To identify a crystal with an effective electron mass of 0.43 mₑ (tolerance 0.02 mₑ) among 13 crystals of three elements, candidates were calculated sequentially with PBEsol+D3 in GPAW. Structures were taken from a prior relaxation with PBE.

Values of band gap for each candidate, from earlier calculations, are listed below.

| candidate | structure | band gap (eV) |
|---|---|---|
| SiP2O7 | P6_3/m | 5.829 |
| AlIn2N3 | I-4m2 | 0.362 |
| K8SeS3 | Pm-3m | 2.152 |
| Al2TeO6 | Cmmm | 0.434 |
| CaZn3S4 | Amm2 | 1.851 |
| Si2P2O | Cmc2_1 | 1.494 |
| CaZn3Te4 | Amm2 | 1.047 |
| K8Se3S | Pm-3m | 2.036 |
| NaSbO2 | C2/c | 1.408 |
| LiBeBi | P6_3/mmc | 1.082 |
| SiSnC2 | P3m1 | 1.042 |
| ZnSnO3 | C2/m | 0.559 |
| GaAlAs2 | P-4m2 | 0.814 |

The selection uses a trend from earlier results for crystals of three elements: where the band gap is larger, the effective electron mass is mostly larger.

For Si2P2O, the first candidate, the calculated effective electron mass is 0.48 mₑ. Since the value is above the target, LiBeBi is chosen next for its smaller band gap of 1.082 eV. It yields 0.28 mₑ. From a straight line through the two most recent results, the target lies at a band gap of about 1.391 eV. The next run is therefore NaSbO2 (band gap 1.408 eV), giving 0.47 mₑ. The search ends without a match. Based on the results so far and the selection rule, the wanted crystal should have a band gap between 1.082 eV and 1.408 eV, but none of the remaining candidates falls in that range. The closest result was that of NaSbO2, at 0.47 mₑ.